## Crystals that contain tin screened by effective electron mass

Target: an effective electron mass of 0.392 mₑ within 0.020 mₑ. Candidates: 13 crystals that contain tin. Calculations: optB88-vdW, VASP 6.6.1, one at a time. The crystal structures were relaxed beforehand with PBEsol.

Earlier calculations give the following values of band gap for the candidates.

\begin{tabular}{lr}
\hline
candidate & band gap (eV) \\
\hline
LaNbSn2O6 (Fm-3m) & 1.255 \\
CsRbSnF6 (P3m1) & 5.551 \\
SiGe4SnN8 (Pm) & 1.801 \\
ZrSnPb2O6 (I4/m) & 2.413 \\
CaSnO3 (R-3) & 3.158 \\
Hf2SnO6 (P-3m1) & 2.725 \\
Lu2Sn2O7 (C2/m) & 2.614 \\
HfZn2SnO6 (R3) & 2.771 \\
Ca2ZrSnO6 (I4/m) & 4.266 \\
MgCu2SnS4 (I-4) & 0.380 \\
Zr2HfSnO8 (P-1) & 2.699 \\
SiSn3O8 (C2/m) & 1.464 \\
Ge2SnN4 (Pm) & 1.062 \\
\hline
\end{tabular}

Among crystals that contain tin, a larger band gap has mostly gone with a larger effective electron mass in earlier results. The choice of candidate follows this trend.

1. For ZrSnPb2O6, the first candidate, the effective electron mass is 0.321 mₑ.
2. Too low, so a crystal with a larger band gap is next: HfZn2SnO6, with band gap 2.771 eV. It gives 0.303 mₑ.
3. The result for HfZn2SnO6 moved away from the target, against the rule of thumb. So band gap is not all that counts. The search continues. Since the last result is too low, the next candidate has a larger band gap: Ca2ZrSnO6, at 4.266 eV, giving 0.568 mₑ.
4. A straight line through the last two results puts the target at a band gap of about 3.273 eV. Nearest among those left: CaSnO3 (3.158 eV), which gives 0.386 mₑ.

This crystal is the one sought, and the search ends.